Among 10 crystals that contain aluminium, I wanted to find one with an effective electron mass of 0.337 mₑ, allowing 0.020 mₑ. Rather than calculating all of them, I computed the effective electron mass with LDA in VASP for one candidate after another. I begin with the minimum direct gap of the candidates, known from earlier calculations and given in the table below.

```
candidate	minimum direct gap (eV)
AlInO3 (Cm)	2.22
YAlO3 (P3m1)	3.26
HfAl2PbO6 (R32)	3.09
AlGa2N3 (I-4m2)	2.64
La2LuAlO6 (C2/m)	3.90
YAlO3 (cubic perovskite)	3.39
Al5Sb2As2P (R3m)	0.53
YAlGaN3 (P3m1)	1.35
LaAlO3 (P3m1)	2.79
ScAlGa2O6 (R3)	4.03
```

For crystals that contain aluminium, previous results indicate that the effective electron mass is mostly larger when the minimum direct gap is larger. This tells me which candidate to take next. A first calculation, for La2LuAlO6, gives 1.060 mₑ. As the value is too high, I went on to YAlGaN3, whose minimum direct gap of 1.35 eV is smaller. The calculation gives 0.378 mₑ. This is too high, so I turned to a crystal with a smaller minimum direct gap: Al5Sb2As2P, whose minimum direct gap is 0.53 eV. It gives 0.347 mₑ. With this, I have found the crystal sought. The search took three runs.